The aim was to find the biaxial strain in the (10-10) plane at which Hf3SnO8 (P3m1) has an effective electron mass of 1.111 mₑ, to within 0.004 mₑ, using PBEsol calculations in VASP 6.6.1. Calculations are available only at -3, -2, -1 and 0 %, so the answer is limited to these settings.

We started at 0 %, which gives 1.201 mₑ. With the first run at an extreme setting giving too high a value, there was only one way to go, and -2 % was run next, giving 1.152 mₑ.

By a linear estimate from the last two results the target lies near -3.7 %, so the next run was at -3 %, the closest available, giving 1.112 mₑ. That is close enough to the target, 1.111 mₑ, and the search stops here after three runs.